Runs with PBEsol in VASP 6.6.1 are made on 9 crystals that contain tantalum, one candidate at a time, to find one with a density of states near the Fermi level of 0.39 states/eV per atom to within 0.02 states/eV per atom.

The table below gives the volume per atom of every candidate, taken from earlier calculations.

```
candidate          volume per atom (Å³)
ZrTa3WC5 (Cm)                    11.104
TaWMo2P4 (Amm2)                  14.506
Ta2WMo2 (C2/m)                   16.214
Ta2NbN3 (Cm)                     10.651
TaAl2Ru (I4/mmm)                 15.059
Ta6AlPt (Pm-3)                   16.992
HfTiTa2N4 (P2/m)                 10.428
TaVSiGe (Pmm2)                   14.864
Hf2TiTaN4 (I-4m2)                10.653
```

For crystals that contain tantalum, earlier data show a higher density of states near the Fermi level mostly accompanying a larger volume per atom. That trend informs which candidate comes next. A first run on Ta6AlPt returns a density of states near the Fermi level of 1.19 states/eV per atom. As the result is above the target, the next candidate should have a smaller volume per atom. Hf2TiTaN4, at 10.653 Å³, comes out at 0.39 states/eV per atom. This crystal meets the target of 0.39 states/eV per atom, so no further candidates need checking.